**Which of the films with (100) faces that contain selenium reaches a chosen ionisation energy**

The task is to find, among 14 films with (100) faces that contain selenium, a crystal with an ionisation energy of 4.46 eV within 0.07 eV. We use r2SCAN in GPAW 26.7.0 and treat the candidates one by one.

The starting point is the band gap of each candidate, which earlier calculations supply as follows.

\begin{tabular}{lrrr}
\hline
candidate & crystal structure & film & band gap (eV) \\
\hline
Li2InSbSe4(100) & I-4m2 & 5.6 Å & 0.938 \\
ZrSe2(100) & Pca2\_1 & 6.7 Å & 1.119 \\
SnPbTeSe(100) & P4/nmm & 8.8 Å & 0.770 \\
Cd2SeS(100) & Pmn2\_1 & 8.4 Å & 1.921 \\
Zn3Se2S(100) & Cmc2\_1 & 17.6 Å & 2.481 \\
GaTlSe2(100) & I4/mcm & 4.0 Å & 1.135 \\
GaIn3Te2Se2(100) & C2 & 4.1 Å & 1.665 \\
Zn3TeSeS(100) & Imm2 & 4.0 Å & 2.372 \\
Cd3SeS2(100) & Imm2 & 8.4 Å & 1.956 \\
Ag3PSe4(100) & Pmn2\_1 & 3.9 Å & 1.522 \\
SnPb2Se3(100) & I4/mmm & 8.6 Å & 1.074 \\
Mg5Te3Se2(100) & C2/m & 13.7 Å & 1.801 \\
CdCu2GeSe4(100) & I-42m & 14.3 Å & 0.776 \\
CdSeO4(100) & Pmn2\_1 & 13.1 Å & 2.808 \\
\hline
\end{tabular}

The choice of candidates draws on earlier results for films with (100) faces that contain selenium: within this group, a higher ionisation energy mostly accompanies a larger band gap.

We take CdSeO4(100) first and obtain an ionisation energy of 8.24 eV.

The value lies above the target. We therefore choose SnPbTeSe(100), with a smaller band gap of 0.770 eV, and obtain 4.53 eV.

With this crystal the search reaches its goal. It takes two runs in all.